A search among crystals of three elements for a chosen maximum atomic spin moment

Calculations in VASP with PBE+U give the maximum atomic spin moment of one candidate at a time. The search covers 10 crystals of three elements. The target is 4.15 μB, within 0.20 μB. We start from earlier calculations. They give the following volume per atom for the candidates.

```
candidate,structure,volume per atom (Å³)
BaCr2O4,Pmn2_1,14.05
Sr2MnO3,C2/c,16.19
K3MnF5,P4/mbm,18.66
ZrMn2O4,P4_322,13.17
Zn3Co2O5,P-1,10.08
GdAl8Tc4,I4/mmm,16.35
FeCu2O3,Pc,10.86
Fe4GeO8,P-1,11.77
Gd10NiSb5,I422,27.88
V2Ru2O7,Fd-3m,10.55
```

The choice is guided by earlier results. In crystals of three elements, a larger volume per atom mostly comes with a larger maximum atomic spin moment. The search begins with ZrMn2O4. It gives 4.58 μB. Too high. We move to a smaller volume per atom and pick Fe4GeO8 (11.77 Å³). The result is 4.29 μB. The result matches 4.15 μB within the tolerance. The search among the crystals stops here.